Here we look for a crystal with a band gap of 5.62 eV, within 0.10 eV, among 12 crystals of three elements. One candidate at a time is calculated with r2SCAN0 using VASP 6.6.1. Before these calculations, the crystal structures had been relaxed with r2SCAN. The mean atomic mass of each candidate is already known, as listed in the table below.

| candidate | structure | mean atomic mass (u) |
|---|---|---|
| Ti3Bi4O12 | I4/mmm | 61.66 |
| Al3In5Te8 | C2 | 104.74 |
| NaTlS2 | R-3m | 72.87 |
| BaPH | R3m | 56.44 |
| ScVO4 | Cmcm | 26.65 |
| GaIn4Sb5 | I-4 | 113.78 |
| MgZn2O3 | P3m1 | 33.84 |
| AlGa2Sb3 | I-4m2 | 88.62 |
| AlIn2N3 | C2/m | 49.77 |
| MgCd2O3 | P3m1 | 49.52 |
| AlGa2As3 | P3m1 | 65.20 |
| InAgSe2 | I-42d | 95.16 |

Earlier results for crystals of three elements show that those with a higher mean atomic mass mostly have a smaller band gap. We can use this to guide the choice. To start, we calculate MgZn2O3 and obtain 4.00 eV. That falls short, so the next candidate is ScVO4, with a lower mean atomic mass of 26.65 u. Its result is 5.65 eV. That value is close enough to the target of 5.62 eV, and this crystal is the one the search was after. It took two runs.